Which of 15 crystals that contain bismuth has a formation energy of -0.5105 eV/atom, within 0.0800 eV/atom? The formation energy is calculated with PBEsol in VASP 6.6.1, one candidate at a time.

Already available for all candidates is the mean atomic mass:

```
candidate     structure  mean atomic mass (u)
Ga2Au2Bi3Sb          Pm                   160
BiAsO4           P2_1/c                    58
CeCu2BiSe2O2       P4mm                    83
Li2Mg2BiAs       P2_1/m                    58
Cs5Sr2Bi3        I4/mmm                   147
BiSbP2O8             Pm                    43
Cr2AuBiO6          Pmm2                    61
MnFeRuBiO6           R3                    52
Ba4BiPO            I4mm                   115
InBi               P2/m                   162
La2Bi            I4/mmm                   162
Ba3BiN            Pm-3m                   127
ZnSnBi2             R3m                   151
NbBiO4              P-1                    61
Ge2Bi2S5             Cm                    80
```

In earlier results for crystals that contain bismuth, the formation energy is mostly higher where the mean atomic mass is higher. This was taken as a guide for the search among crystals that contain bismuth.

1. For Ga2Au2Bi3Sb, taken first, the formation energy is found to be 0.0000 eV/atom.
2. The value exceeds the target. A lower mean atomic mass is chosen, that of Ba4BiPO (115 u), giving -1.5105 eV/atom.
3. Linear estimate: mean atomic mass about 145 u. The closest remaining candidate is Cs5Sr2Bi3, at 147 u. Result: -0.5500 eV/atom.

This result meets the target of -0.5105 eV/atom, so the crystal sought has been found, after three runs.